Among 10 films with (11-20) faces, one with a surface energy of 0.23 J/m² within 0.04 J/m² is searched for. Each candidate is calculated in turn with PBE using VASP 6.6.1.

The mean nearest-neighbour distance of each candidate is known from earlier calculations and is listed below.

| candidate | crystal structure | film | mean nearest-neighbour distance (Å) |
|---|---|---|---|
| AlIn4As5(11-20) | R3m | 8.6 Å | 2.60 |
| MgPbTeSe(11-20) | R3m | 4.3 Å | 2.70 |
| Al2Ga2PN3(11-20) | P3m1 | 5.0 Å | 1.93 |
| Al5As2P3(11-20) | R3m | 7.9 Å | 2.37 |
| ZnSiN2(11-20) | P3m1 | 4.6 Å | 1.76 |
| ScVC2(11-20) | R-3m | 9.2 Å | 2.02 |
| ZnCdSeS(11-20) | P3m1 | 6.1 Å | 2.41 |
| NiAuSn2(11-20) | P-3m1 | 4.2 Å | 2.59 |
| HfCdAu2Sn2(11-20) | R3m | 9.2 Å | 2.80 |
| PbSbAsO6(11-20) | P312 | 5.2 Å | 1.88 |

Earlier results for films with (11-20) faces show that those with a larger mean nearest-neighbour distance mostly have a lower surface energy. This is used to guide the choice of candidates.

First, ZnSiN2(11-20) is calculated. Its surface energy is 1.22 J/m².

This is too high, so a crystal with a larger mean nearest-neighbour distance is taken next: ZnCdSeS(11-20), with 2.41 Å. It gives 0.22 J/m².

This crystal is therefore the one that was sought, and the search ends.